Find the pressure that brings the mean nearest-neighbour distance of Mg4Zn3O7 (R3m) to 2.117 Å within 0.002 Å. Calculations use CHGNet 0.3.0 in the chgnet package. The runs are restricted to 0, 2, 4 and 8 GPa, and no other settings are available.

The first run, at 0 GPa, gives 2.134 Å. The value so far is too high. Since pressure usually brings the atoms closer together, the next setting to try is 2 GPa, which gives 2.125 Å. Linearly, the target would lie at about 3.8 GPa. The closest setting available is 4 GPa. It gives 2.117 Å. The result agrees with the target of 2.117 Å within the tolerance, so no further runs are needed.